Among 12 films that contain tantalum, one with an ionisation energy of 7.458 eV to within 0.200 eV is sought. Each candidate in turn is calculated with PBEsol in Quantum ESPRESSO. Earlier calculations give the band gap of each candidate, as listed below.

| candidate | crystal structure | film | band gap (eV) |
|---|---|---|---|
| Ta3P3S2O13(100) | – | 10 Å, S at the surface | 1.445 |
| MgTa2O6(001) | P4_2/mnm | 9.2 Å | 2.644 |
| LaTaN2O(110) | Fmmm | 5.6 Å | 2.005 |
| TaSiC2(10-10) | P6_3mc | 5.5 Å | 0.174 |
| TaWN2(11-20) | P3m1 | 6.1 Å | 0.000 |
| MgTaNbO6(100) | P-42_1m | 9.5 Å | 2.875 |
| TaNbO5(010) | Cm | 7.7 Å | 2.435 |
| ScTaO4(110) | I4_1md | 4.8 Å | 4.342 |
| TiTaO4(110) | I4_1md | 9.5 Å | 0.165 |
| LiTaO3(100) | Cmcm | 6.6 Å | 4.290 |
| Ta2ZnO6(001) | P4_2/mnm | 18.3 Å | 2.395 |
| Li4TaAlO6(010) | Amm2 | 10.3 Å | 3.262 |

Previous results for films that contain tantalum show band gap and ionisation energy rising mostly together, those with a larger band gap having a higher ionisation energy. This guides the selection.

For TaWN2(11-20), the first candidate, the calculated ionisation energy is 3.954 eV.

To raise the value, a crystal with a larger band gap is needed. MgTaNbO6(100), with 2.875 eV, gives 8.007 eV.

A straight line through the last two results puts the target at a band gap of about 2.486 eV. Among the crystals left, TaNbO5(010) comes nearest, with 2.435 eV, and it gives 6.495 eV.

By a linear estimate, a band gap of about 2.715 eV should meet the target. Among the remaining crystals, MgTa2O6(001) lies nearest with 2.644 eV. Its result is 7.566 eV.

The search ends with MgTa2O6(001), whose value of 7.566 eV lies within the tolerance, after four runs.